Among 8 crystals that contain germanium, a crystal is sought whose band gap lies within 0.100 eV of 4.157 eV. The band gap is obtained candidate by candidate from HSE06 calculations in the unnamed plane-wave code. The candidates and their mean nearest-neighbour distances, as known from earlier calculations, are summarised below.

```json
[
  {"candidate": "Ca2SiGeO6 (Fm-3m)", "mean nearest-neighbour distance (Å)": 1.9486},
  {"candidate": "Ru8SiGe7 (R3)", "mean nearest-neighbour distance (Å)": 2.4266},
  {"candidate": "Ge2As2O (Cmc2_1)", "mean nearest-neighbour distance (Å)": 2.0533},
  {"candidate": "Zn3Si2GeP6 (C2)", "mean nearest-neighbour distance (Å)": 2.3005},
  {"candidate": "Ga2GeTe (I-42d)", "mean nearest-neighbour distance (Å)": 2.5244},
  {"candidate": "SiGe2SnC4 (I2_12_12_1)", "mean nearest-neighbour distance (Å)": 1.9586},
  {"candidate": "HfGeO4 (I4_1/a)", "mean nearest-neighbour distance (Å)": 1.8285},
  {"candidate": "ZnCu2GeSe4 (I-42m)", "mean nearest-neighbour distance (Å)": 2.4128}
]
```

For crystals that contain germanium, a larger mean nearest-neighbour distance has mostly been accompanied by a smaller band gap in earlier results. This relation is used to direct the search.

The first candidate is HfGeO4, whose band gap comes out as 6.231 eV.

The result lies above the target. Accordingly, Ge2As2O was selected, whose mean nearest-neighbour distance of 2.0533 Å is larger. Its calculation yielded 1.505 eV.

A linear estimate from the last two results suggests a mean nearest-neighbour distance of roughly 1.9272 Å. The closest remaining candidate is Ca2SiGeO6, with 1.9486 Å, whose calculation yielded 4.101 eV.

As this agrees with the target of 4.157 eV, the crystal in question is the one sought, found after three runs.